# Searching crystals of three elements for a given bulk modulus

There are 11 candidates, all crystals of three elements. The goal is a bulk modulus of 196.63 GPa, with a tolerance of 5.00 GPa. Calculations use MACE-MPA-0+D3(BJ) in MACE 0.3.16, one crystal at a time.

Earlier calculations supply the volume per atom for each candidate. The table below gives them.

| candidate | volume per atom (Å³) |
|---|---|
| Sb4Te3Se3 (P-1) | 29.307 |
| SnTeO4 (Cmmm) | 13.555 |
| Zn2BrN (Pnma) | 18.066 |
| Mg3CdO4 (P-43m) | 12.928 |
| HfSn2S6 (C2/m) | 22.019 |
| WMoS4 (P-6m2) | 17.870 |
| MgGeO3 (Pnma) | 9.322 |
| CuAgS (Cmcm) | 17.940 |
| SrCa3O4 (C2/m) | 14.569 |
| SiPbO3 (Cmcm) | 11.383 |
| Al8AsP7 (Cm) | 20.416 |

Among crystals of three elements, a larger volume per atom mostly goes with a lower bulk modulus. Earlier results show this. The choice of candidate follows it. The search starts with Sb4Te3Se3. The result is 31.59 GPa. The result falls short of the target. So the search moves to a smaller volume per atom, picking Mg3CdO4 (12.928 Å³). The result is 106.77 GPa. The value lies below the target. A candidate with a smaller volume per atom is needed. MgGeO3, at 9.322 Å³, gives 197.49 GPa. This crystal fits the requirement. No further candidates are needed.